Which pressure gives YScAlN3 (C2/m) a band gap of 0.280 eV, to a tolerance of 0.004 eV? Runs with LDA in Quantum ESPRESSO 7.5 settle the question. All structures used here had first been relaxed with PBE. Calculations are available at the following settings only: 0, 1.5, 3 and 6 GPa.

The search begins at 0 GPa, which gives 0.299 eV.

At the extreme setting used first, the value was too high. This leaves only the settings on one side to be tried. The run at 1.5 GPa gives 0.278 eV. That result lies within the tolerance, and the search is complete.